Among 13 crystals of four elements, we look for one whose formation energy comes to -2.725 eV/atom, allowing 0.090 eV/atom. The formation energy is obtained with PBEsol in GPAW, candidate by candidate. For every candidate the mean nearest-neighbour distance is already known from earlier calculations. The table below collects these values.

| candidate | structure | mean nearest-neighbour distance (Å) |
|---|---|---|
| K4AgAuSb2 | C2/m | 3.093 |
| ZrNbNO3 | P2_1 | 2.009 |
| PdPtBiSb | P3m1 | 2.754 |
| ScAs2S4I | P4/mmm | 2.515 |
| Mg3Zn3Te5Se | P3m1 | 2.640 |
| Ba3Nb2PbO9 | P6_3/mmc | 2.148 |
| CaFe2AsP | I4mm | 2.378 |
| Hf2CoCuSn2 | P3m1 | 2.614 |
| TiTa2Nb5C4 | P3m1 | 2.170 |
| Zn2AlAgS4 | I-42m | 2.309 |
| HfTi2SnO8 | P2 | 1.949 |
| Hf2Ti2CN | I-4m2 | 2.150 |
| VWSi3Ge | Amm2 | 2.580 |

In the search that follows, one guide is the trend seen earlier for crystals of four elements: where the mean nearest-neighbour distance is larger, the formation energy is mostly higher as well. Calculated first, Hf2CoCuSn2 has a formation energy of -0.453 eV/atom. The result lies above the target. The next candidate therefore has a smaller mean nearest-neighbour distance, namely ZrNbNO3 at 2.009 Å, and gives -2.670 eV/atom. This crystal is the one sought, and the search ends after two runs.